## Choice of strain along [110] under uniaxial stress for a target band gap in PbTe (rock salt)

I ask at which strain along [110] under uniaxial stress the band gap of PbTe (rock salt) reaches 0.473 eV, within 0.020 eV, and answer it with PBEsol calculations in GPAW. Only the settings 0, +1.5, +3 and +4.5 % are open to calculation.

The run at 0 % comes first and gives 0.592 eV.

The first run used a setting at one end of the available range, and its result was too high. Only the settings on one side of it are left, so I run +1.5 % next. It gives 0.478 eV. With this value inside the tolerance, the search is complete after two runs.